To find which of 9 crystals of space group P3m1 reaches a minimum optical phonon frequency of 46.1 cm⁻¹ to within 3.0 cm⁻¹, candidates were calculated in turn using PBEsol as implemented in GPAW. The mean nearest-neighbour distance of each candidate is known from earlier calculations and is listed in the following table.

```
candidate  mean nearest-neighbour distance (Å)
Al2CS                                     2.04
TiAl2Cu                                   2.66
ZnSnAsP                                   2.45
MgCdHgS3                                  2.49
Zn4Te2SeS                                 2.46
SrAlSnH                                   2.19
Li2BrCl                                   2.41
Si3Ge3Sn2                                 2.48
Cd2AsCl                                   2.60
```

Among crystals of space group P3m1, a larger mean nearest-neighbour distance has in earlier results mostly gone with a lower minimum optical phonon frequency, which served as a guide in choosing the next candidate.

A calculation for Al2CS, the first candidate, yields 143.9 cm⁻¹.

The value being too high, the search turns to Si3Ge3Sn2, which has a larger mean nearest-neighbour distance (2.48 Å). Its calculated value is 37.3 cm⁻¹.

Drawing a straight line through the last two points suggests a mean nearest-neighbour distance of roughly 2.44 Å, and ZnSnAsP, at 2.45 Å, is the closest candidate left. Its value is 48.1 cm⁻¹.

Its result meets the target of 46.1 cm⁻¹ within the tolerance, which identifies it as the crystal sought.